Which of 11 point defects in crystals that contain gallium has a defect formation energy of 3.6 eV, within 0.1 eV? The defect formation energy is calculated with PBE in GPAW 26.7.0, one candidate at a time.

Each candidate's outward shift of the neighbours, known from earlier calculations, is given in the following table.

| candidate | crystal structure | defect | mean outward shift of neighbours (Å) |
|---|---|---|---|
| LiGaSe2 | R3m | Ga-on-Li antisite, cell of 28 atoms | −0.01 |
| GaAs | NiAs type | Ga vacancy, cell of 35 atoms | 0.01 |
| Al2GaAs2P | P3m1 | As vacancy (next to 3 Al and 1 Ga), cell of 23 atoms | −0.17 |
| GaAlAs2 | P-4m2 | As vacancy, cell of 31 atoms | −0.21 |
| Ga3Sb2As | P3m1 | As-on-Ga antisite (next to 3 As and 1 Sb), cell of 24 atoms | 0.08 |
| AlGaCu2S4 | I-4 | Cu vacancy (site 1 of 2), +2.25% biaxial strain in the (001) plane, cell of 31 atoms | −0.03 |
| Sc3Ga8Au3 | Immm | Sc vacancy (18-fold site), cell of 27 atoms | −0.01 |
| Na2LiGaAs2 | Cmce | As vacancy (site 2 of 2), cell of 23 atoms | −0.07 |
| Ga2SbAs | P3m1 | Sb-on-As antisite, cell of 36 atoms | 0.12 |
| Ga4SbAs3 | P-43m | Ga-on-As antisite, cell of 32 atoms | −0.01 |
| AlGa3P4 | P3m1 | Al-on-Ga antisite (site 3 of 3), cell of 32 atoms | −0.01 |

For point defects in crystals that contain gallium, earlier results indicate that the defect formation energy is mostly lower where the outward shift of the neighbours is larger, which informs the choice of candidate.

The search begins with the Sb-on-As antisite in Ga2SbAs, which gives 0.3 eV. The As vacancy in Al2GaAs2P follows, as its outward shift of the neighbours of −0.17 Å is smaller and the last result was too low. The result is 3.6 eV. This is within the tolerance of the target, so this crystal is the one sought.